The search covers 10 crystals that contain yttrium and looks for a density of 5.23 g/cm³ within 0.30 g/cm³. Each candidate is calculated in turn with LDA in VASP 6.6.1. The following table gives the mean atomic mass of every candidate, known in advance.

```
candidate   structure  mean atomic mass (u)
YTe         rock salt                108.25
YN          rock salt                 51.46
Y2AlSi2          Immm                 52.19
YHg2           P6/mmm                163.36
Ca3Y       Cu3Au type                 52.29
YPd2P2         I4/mmm                 72.74
YZn         CsCl type                 77.14
Y3Mg            Fm-3m                 72.76
Cs2YTlF6        Fm-3m                 67.31
YAu2           P4/mmm                160.95
```

For crystals that contain yttrium, the density is mostly higher where the mean atomic mass is higher, according to earlier results. The next candidate is chosen on this basis. Starting with YTe, the result is 6.55 g/cm³. This is too high, so the next candidate has a lower mean atomic mass: YZn, with 77.14 u. It gives 6.09 g/cm³. The result lies above the target, so the search moves to a lower mean atomic mass. Cs2YTlF6, at 67.31 u, gives 5.42 g/cm³. This crystal is the one sought, and the search ends.